## A search among crystals that contain molybdenum for a given longitudinal speed of sound

The question here is which of 12 crystals that contain molybdenum has a longitudinal speed of sound of 6.5 km/s, within 0.1 km/s. The longitudinal speed of sound is calculated one candidate at a time with PET-OMat-S in UPET 0.3.1. Known values of the mean atomic mass for the candidates are collected in this table.

| candidate | mean atomic mass (u) |
|---|---|
| ZrFe3Mo3Sn6 (Cmm2) | 96.84 |
| WMoSi2Ge2 (C2/m) | 80.20 |
| Ru2MoSi6 (Immm) | 51.84 |
| NiMoSiGe (Pmm2) | 63.84 |
| Mo6SiGe (Pm-3) | 84.55 |
| TiNb2MoN4 (P3m1) | 48.21 |
| Ru3Mo (Cu3Au type) | 99.79 |
| HfFe2MoSb2 (R3m) | 104.94 |
| Ta3Mo2 (I4/mmm) | 146.95 |
| WMo3N4 (C2/m) | 65.96 |
| Ti2Mo2C3 (R3m) | 46.24 |
| ZrMoH (Amm2) | 62.73 |

Earlier results for crystals that contain molybdenum show that those with a higher mean atomic mass mostly have a lower longitudinal speed of sound. This guides the choice of the next candidate.

A first calculation, for NiMoSiGe, yields 5.5 km/s. The result lies below the target. We therefore move to a lower mean atomic mass and calculate Ti2Mo2C3 (46.24 u), which yields 7.1 km/s. A straight line through the last two results places the target at a mean atomic mass of about 52.84 u. The closest remaining candidate is Ru2MoSi6 (51.84 u), which gives 6.4 km/s. This crystal therefore meets the requirement, which completes the search.